I looked for the biaxial strain in the (0001) plane that brings the band gap of Se (P3_121) to 0.76 eV, within 0.01 eV, using HSE06@PBE in GPAW 26.7.0 and trying one setting after another. Before these calculations, the structures were relaxed with PBE+D3(BJ). I should add that I can only run the calculations at -2.4, -1.6, -0.8 and 0 % and at nothing in between.

The first run, at 0 %, gave 1.02 eV. Because the run at the end of the range already gave too high a value, the remaining candidates all lay on one side of it. Of those, -0.8 % was next, and it gave 0.93 eV. The last two runs, joined by a straight line, point to about -2.31 %. I ran the nearest setting available, -2.4 %, which came out at 0.76 eV. Since this lies within the tolerance, the search was complete after three runs.

To keep things in one place, I have collected all of those runs below, in the order they were made.

<table>
<tr><th>strain (%)</th><th>band gap (eV)</th></tr>
<tr><td>0</td><td>1.02</td></tr>
<tr><td>-0.8</td><td>0.93</td></tr>
<tr><td>-2.4</td><td>0.76</td></tr>
</table>